Sought: a crystal, out of 12 crystals of three elements, whose maximum zone-centre phonon frequency without LO shift is within 30.00 cm⁻¹ of 314.97 cm⁻¹. Method: revPBE+D3(BJ). Program: CP2K. One candidate per run. For all candidates the mean atomic mass is available in advance, as listed below.

| candidate | mean atomic mass (u) |
|---|---|
| BiClO (P4/nmm) | 87 |
| In2AsN (P-4m2) | 80 |
| Al2AsP (R-3m) | 40 |
| LiBSe2 (P3m1) | 44 |
| GePbAs2 (R3m) | 107 |
| TlSbI4 (Cmmm) | 139 |
| ZnSnN2 (P3m1) | 53 |
| CaSeO4 (F-43m) | 31 |
| Li3InSe2 (Cmme) | 49 |
| ZnGeN2 (R3m) | 42 |
| TlBiI4 (Cmmm) | 153 |
| RbAgO (P4/nmm) | 70 |

The selection uses a trend seen in earlier results for crystals of three elements: a higher mean atomic mass mostly comes with a lower maximum zone-centre phonon frequency without LO shift.

Al2AsP is taken first. Result: 352.99 cm⁻¹. Above target, so the next choice is LiBSe2, with a higher mean atomic mass of 44 u. It yields 802.95 cm⁻¹. With LiBSe2 the result moved away from the target. The dependence on mean atomic mass is only approximate, and further candidates are tried. Since the result exceeds the target, the search turns to TlSbI4, whose mean atomic mass is higher, at 139 u. Its result is 148.66 cm⁻¹. The straight line through the two latest results reaches the target near a mean atomic mass of 115 u. The nearest candidate left is GePbAs2, at 107 u, which gives 298.64 cm⁻¹. This is within the tolerance of the target, so this crystal is the one sought.